Films that contain phosphorus: screening by ionisation energy

Which of 14 films that contain phosphorus has an ionisation energy of 5.537 eV, within 0.040 eV? The ionisation energy is calculated with PBEsol in the unnamed plane-wave code, one candidate at a time. Earlier calculations provide the mean nearest-neighbour distance for all candidates, as shown here.

| candidate | crystal structure | film | mean nearest-neighbour distance (Å) |
|---|---|---|---|
| Ga2In3As2P3(11-20) | R3m | 4.1 Å | 2.42 |
| SbPO4(010) | P2_1/m | 7.3 Å | 1.65 |
| Ga3InSb2AsP(010) | Cm | 6.3 Å | 2.47 |
| AlIn4As3P2(100) | I-4m2 | 6.3 Å | 2.53 |
| Al2SbP(11-20) | R3m | 14.4 Å | 2.43 |
| Ga2PN(11-20) | P3m1 | 3.5 Å | 1.94 |
| Al2Ga3SbP4(11-20) | R3m | 5.9 Å | 2.37 |
| BeSnP2(110) | I-42d | 7.6 Å | 2.22 |
| Ba2Ag2BiP(11-20) | P-6m2 | 4.7 Å | 2.78 |
| In3P2N(11-20) | P3m1 | 7.9 Å | 2.31 |
| Al3In3SbAs3P2(10-10) | P31m | 18.6 Å | 2.47 |
| Al5As2P3(100) | Imm2 | 3.9 Å | 2.32 |
| CdSiP2(110) | I-42d | 6.0 Å | 2.28 |
| Ga5AsP3N(100) | Imm2 | 3.8 Å | 2.18 |

Within films that contain phosphorus, earlier data link a larger mean nearest-neighbour distance with a lower ionisation energy in most cases. This guides the choice, and the rule is not applied beyond films that contain phosphorus. First candidate: CdSiP2(110), giving 5.386 eV. This is too low, so a crystal with a smaller mean nearest-neighbour distance is next: BeSnP2(110), with 2.22 Å. It gives 5.265 eV. BeSnP2(110) does not follow the rule of thumb, and the mean nearest-neighbour distance evidently is not all that matters. The search goes on. The next candidate, Ga5AsP3N(100), has a smaller mean nearest-neighbour distance of 2.18 Å and gives 5.015 eV. The result for Ga5AsP3N(100) moved away from the target, against the rule of thumb, so the mean nearest-neighbour distance is not all that counts. The search continues. The next candidate, Ga2PN(11-20), has a smaller mean nearest-neighbour distance of 1.94 Å and gives 5.541 eV. This matches the target of 5.537 eV within the tolerance, so the crystal is the one looked for.